At which strain along [001] under uniaxial stress does the uniaxial stress of MoSiGe (I4mm) reach −3.22 GPa, within 0.60 GPa? To answer this, we ran LDA calculations in VASP. Keep in mind that results exist only at -1.5, -0.75, +0.75 and +1.5 %.

At −1.5 %, the first result is −6.82 GPa. The value so far is too low. Since more stretching needs more tensile stress, the next setting to try is +0.75 %, which gives 2.78 GPa. Drawing a straight line through the last two results puts the target near −0.66 %. The nearest setting we can use is −0.75 %, with a result of −3.36 GPa. That is within the tolerance, so the search stops here.